### Finding a target shear modulus among crystals of three elements

Question: which of 11 crystals of three elements has a shear modulus of 25.1 GPa, within 5.0 GPa? Method: PET-OMAD-S in UPET 0.3.1, one candidate per run.

Below is the mean nearest-neighbour distance for every candidate. These values were calculated earlier.

| candidate | structure | mean nearest-neighbour distance (Å) |
|---|---|---|
| KIn6Ag4 | P-6m2 | 2.90 |
| Y3Zn2Tl | P-3m1 | 3.04 |
| Si3Pb3N8 | P-6 | 1.85 |
| Ti4Al3Cu | I4/mmm | 2.77 |
| Si4SnC5 | Imm2 | 1.91 |
| HfSi5N8 | F-43m | 1.86 |
| Zn2CuAg | P4/mmm | 2.57 |
| Nb2PbO6 | P-31m | 2.05 |
| ScBiH6 | Fm-3m | 1.99 |
| Tl2CdTe4 | I-4 | 2.84 |
| Ti2AlGa | Pmmm | 2.76 |

Within crystals of three elements, the shear modulus is mostly lower where the mean nearest-neighbour distance is larger. Earlier results show this trend. It guides which candidate comes next. The first candidate is Zn2CuAg. Its shear modulus comes out at 30.6 GPa. Too high. Ti2AlGa is chosen next for its larger mean nearest-neighbour distance of 2.76 Å. The result is 61.5 GPa. The result for Ti2AlGa moved away from the target, against the rule of thumb. The mean nearest-neighbour distance is not all that counts. Because the last result is too high, the search moves to a crystal with a larger mean nearest-neighbour distance, namely Y3Zn2Tl (3.04 Å). The result is 28.2 GPa. The search ends with this crystal, after three runs. Its result is within the tolerance.